Crystals that contain phosphorus with a given minimum direct gap

The search seeks, among 13 crystals that contain phosphorus, one with a minimum direct gap of 0.81 eV to within 0.06 eV, calculating each candidate in turn with LDA in SIESTA 5.4.2. Before these calculations, the structures were relaxed with r2SCAN.

The mean atomic mass of each candidate is already known:

```
candidate   structure  mean atomic mass (u)
Al5GaAs3P3       P3m1                  43.5
ScPO4        I4_1/amd                  23.3
Si2BP           I-42d                  24.5
BaSrP2O6           Cm                  38.3
Al4AsP3          Amm2                  34.5
Ag3PS4         Pmn2_1                  60.4
Bi4PIO4          C2/m                 105.8
AlGa2InP4       P-4m2                  50.6
Al2Ga3P5          R3m                  41.8
AlIn3AsP3          Cm                  67.4
In4AsP3         P-43m                  78.4
AlGaInP3       P6_3mc                  50.7
AlGa4In3P8         Pm                  56.1
```

Candidates are selected according to a trend among crystals that contain phosphorus: earlier results show that a higher mean atomic mass mostly goes with a smaller minimum direct gap. For ScPO4, the first candidate, the minimum direct gap comes out as 4.70 eV. To lower the result, Bi4PIO4, with a higher mean atomic mass of 105.8 u, is calculated next: 0.31 eV. Too low, so the search turns to a lower mean atomic mass, choosing In4AsP3 (78.4 u), which gives 0.22 eV. The value for In4AsP3 runs against the expected trend, and mean atomic mass alone does not determine the outcome. To raise the result, Ag3PS4, with a lower mean atomic mass of 60.4 u, is calculated next: 1.13 eV. The last two results, joined by a straight line, point to a mean atomic mass near 66.7 u. Among those left, AlIn3AsP3 at 67.4 u is closest, and it gives 0.83 eV. It is thus the crystal sought, found after five runs.